A worked search: matching a target change in volume per atom among bismuth-doped crystals

Our question: among 15 bismuth-doped crystals, which one has a change in volume per atom of 2.157 %, to within 0.300 %? Each candidate is calculated separately with PBE in VASP 6.6.1. The following table collects the distance to the site's neighbours of each candidate from earlier calculations.

\begin{tabular}{lrrr}
\hline
candidate & crystal structure & defect & mean distance to neighbours (Å) \\
\hline
Ir3RuO8 & Cmmm & Bi-doped, cell of 24 atoms & 2.19 \\
HfGeO4 & Cmmm & Bi-doped, cell of 24 atoms & 2.22 \\
AuSb2 & Pa-3 & Bi-doped, cell of 24 atoms & 2.92 \\
TiH2 & fluorite & Bi-doped, cell of 24 atoms & 2.47 \\
KNiF3 & cubic perovskite & Bi-doped, cell of 30 atoms & 2.27 \\
GeSnO4 & Cmmm & Bi-doped, cell of 24 atoms & 2.19 \\
Ir3WO8 & Immm & Bi-doped, cell of 24 atoms & 2.24 \\
Mg4P2Se & P4/mmm & Bi-doped, cell of 28 atoms & 2.85 \\
Mg4SiGe & P4/mmm & Bi-doped, cell of 24 atoms & 2.90 \\
SiC & wurtzite & Bi-doped, cell of 36 atoms & 2.24 \\
KMgAs & P4/nmm & Bi-doped, cell of 24 atoms & 2.97 \\
HfSiC2 & R3m & Bi-doped, +2.25\% biaxial strain in the (0001) plane, cell of 28 atoms & 2.30 \\
CdHgTeS & Pmm2 & Bi-doped, cell of 32 atoms & 2.90 \\
Si3N4 & Fd-3m & Bi-doped, cell of 28 atoms & 2.19 \\
Mg2ZnCd3Te6 & C222 & Bi-doped, cell of 24 atoms & 3.11 \\
\hline
\end{tabular}

Earlier results tell us something helpful about bismuth-doped crystals: those with a larger distance to the site's neighbours mostly have a smaller change in volume per atom. We let this guide the search.

We start with Bi-doped HfGeO4. The calculation gives 6.032 %.

Too high. The next candidate should have a larger distance to the site's neighbours, so we take Bi-doped Mg4P2Se, at 2.85 Å, and get 2.124 %.

This is within the tolerance of the target, so this crystal is the one we were looking for.